Screening crystals that contain silicon by their mean nearest-neighbour distance

Here is our question. Which of 10 crystals that contain silicon has a mean nearest-neighbour distance of 1.833 Å, within 0.030 Å? We calculate the mean nearest-neighbour distance for one candidate at a time, using PBEsol in VASP 6.6.1.

Here are the candidates with their mean atomic mass. These values are known in advance.

```
candidate  structure  mean atomic mass (u)
ZrHf2WSi4       Pmm2                 93.05
HfSi2GeO8     P222_1                 36.27
Ti2SiGe3          Pc                 56.95
MnSiN2        Pna2_1                 27.76
Co2NiSi6        Immm                 38.34
ScAlSi2O7         C2                 21.83
Cu2SiS3       Cmc2_1                 41.89
Si3GeO8         Cmmm                 23.74
NiRuSiGe        P4mm                 65.12
CoNiRuSi6       P3m1                 43.02
```

Earlier work on crystals that contain silicon gives us a hint. If the mean atomic mass is higher, the mean nearest-neighbour distance is mostly larger as well. We follow this hint when choosing.

1. Our first choice is ZrHf2WSi4. For it we obtain 2.623 Å.
2. The result is above what we want. We turn to CoNiRuSi6, which has a lower mean atomic mass of 43.02 u. Its calculation gives 2.315 Å.
3. This result is too high. So we pick a crystal with a lower mean atomic mass. We choose ScAlSi2O7, whose mean atomic mass is 21.83 u. It gives 1.698 Å.
4. A straight line through the last two results puts the target at a mean atomic mass of about 26.47 u. Of the remaining candidates, MnSiN2 comes nearest (27.76 u), and it gives 1.819 Å.

This crystal is the one we wanted. The search ends after four runs.